## Target electron affinity within single layers

This search covers 12 single layers. It seeks an electron affinity of 4.5 eV (tolerance 0.1 eV) and calculates it with PBE in the unnamed plane-wave code for one candidate at a time.

Earlier calculations give the following band gap for the candidates.

| candidate | band gap (eV) |
|---|---|
| Si2Se3S | 2.79 |
| Au2HgSiS4 | 0.95 |
| ZrSe2 | 0.50 |
| PtS2 | 1.77 |
| HfSe2 | 0.64 |
| CaBiS2F | 0.92 |
| Bi2Sb2Te3S3 | 0.67 |
| Sc4Te4SeS | 0.38 |
| MgCl2 | 5.98 |
| MgZnCl4 | 4.49 |
| NiCl2 | 1.20 |
| HfSnS4 | 0.35 |

Earlier results show a pattern for single layers. Those with a larger band gap mostly have a smaller electron affinity, which guides the next pick.

For NiCl2, the first candidate, the result is 5.4 eV.

Above the target. A larger band gap is tried with Si2Se3S (2.79 eV), which gives 3.2 eV.

Joining the last two results by a straight line points to a band gap of about 1.85 eV. Among the rest, PtS2, at 1.77 eV, is closest. Its result is 4.6 eV.

This crystal is the one looked for, found after three runs.